The goal here is to find, among 12 crystals that contain palladium, one with a shear modulus of 35.5 GPa, within 1.0 GPa. Candidates were calculated one after another with SevenNet-0 in SevenNet. Below, each candidate is listed with its volume per atom as found in earlier calculations.

\begin{tabular}{lrr}
\hline
candidate & structure & volume per atom (Å³) \\
\hline
PdPt2IrSi4 & Pm & 15.2 \\
NiPdPt2Si4 & Pm & 14.5 \\
PdPtSiGe & Pmc2\_1 & 16.0 \\
Co5Pd & R32 & 11.8 \\
PdTe2 & Pa-3 & 25.0 \\
Mn3PdN & Pm-3m & 12.2 \\
Ti2Pd2SiGe & Pmn2\_1 & 15.4 \\
Pd4PtRuSi3 & Pm & 14.5 \\
Au2PdPt & P2/m & 16.8 \\
NiPdSn2 & P-3m1 & 19.3 \\
SrCaPd8Sn4 & I422 & 20.5 \\
InPd & CsCl type & 18.1 \\
\hline
\end{tabular}

Earlier data on crystals that contain palladium point the way here. Those with a larger volume per atom mostly show a lower shear modulus. The first candidate is PdPt2IrSi4, whose shear modulus comes out at 20.5 GPa. Below the target, so the search turns to a smaller volume per atom. For Co5Pd, with a volume per atom of 11.8 Å³, the result is 48.0 GPa. The last two results, joined by a straight line, suggest a volume per atom of about 13.3 Å³. The nearest candidate still available is Mn3PdN at 12.2 Å³. It gives 35.8 GPa. So this is the crystal we were after, and no further candidates need checking.